**Effective hole mass as the selection criterion among crystals that contain tellurium**

Among 12 crystals that contain tellurium, one with an effective hole mass of 0.12 mₑ, within 0.03 mₑ, was sought. Candidates were calculated one after another with r2SCAN+D3(BJ) in VASP 6.6.1. For reference, the candidates' minimum direct gaps from earlier calculations were as follows.

\begin{tabular}{lr}
\hline
candidate & minimum direct gap (eV) \\
\hline
ScSb3Te2Se4 (Cm) & 1.001 \\
BiTeI (P6\_3mc) & 1.540 \\
Ga6TeSe5 (Cm) & 1.272 \\
WMoTe4 (Cm) & 1.142 \\
GaTe (R3m) & 1.097 \\
Ga3InTe4 (P3m1) & 0.847 \\
Bi5SbTe9 (Cm) & 0.625 \\
Bi2Sb2Te5Se (C2/m) & 0.300 \\
Ga7InTe3Se5 (P3m1) & 0.617 \\
Bi4Sb2Te9 (C2/m) & 0.594 \\
AsPTe3 (C2/m) & 0.631 \\
Bi2Sb2Te5S (Cm) & 0.361 \\
\hline
\end{tabular}

The choice of candidates followed a trend seen in earlier results for crystals that contain tellurium: where the minimum direct gap was larger, the effective hole mass was mostly larger as well. First, Bi2Sb2Te5S was calculated. Its effective hole mass came out as 0.16 mₑ. Since the value exceeded the target, Bi2Sb2Te5Se was chosen for its smaller minimum direct gap of 0.300 eV. Its result was 0.14 mₑ. It matched 0.12 mₑ within the tolerance, which identified it as the crystal looked for. The search took two runs.